Na2S (Pnma): setting the mean nearest-neighbour distance by thickness of a film with (010) faces

The goal is the thickness of a film with (010) faces at which Na2S (Pnma) has a mean nearest-neighbour distance of 2.7203 Å, to within 0.0040 Å. Runs use PBE in GPAW. Runs are only possible at the settings 4.3, 6.5, 8.6 and 10.8 Å.

We start at 4.3 Å and obtain 2.6435 Å. Since the first run already sat at the end of the range and fell short of the target, only settings on one side are left. Next is 8.6 Å: 2.7094 Å. The direction was right, the step too short. At 10.8 Å, further on, the result is 2.7202 Å. This is within the tolerance, so the search ends.